### Finding the pressure that gives CdO (rock salt) a chosen mean nearest-neighbour distance

For CdO (rock salt), the aim is a mean nearest-neighbour distance of 2.3231 Å, within 0.0020 Å. The pressure is varied, and each setting is calculated with r2SCAN in VASP. Calculations are available only at 0, 2, 4, 6 and 8 GPa.

The initial run is made at 0 GPa and gives 2.3613 Å. The value so far is too high. It is known that pressure usually brings the atoms closer together. The next run therefore uses 2 GPa, which gives 2.3511 Å. A linear estimate based on the two most recent runs gives about 7.5 GPa. The nearest setting available is 8 GPa, and the result there is 2.3240 Å. This lies within the tolerance of the target, and the search ends.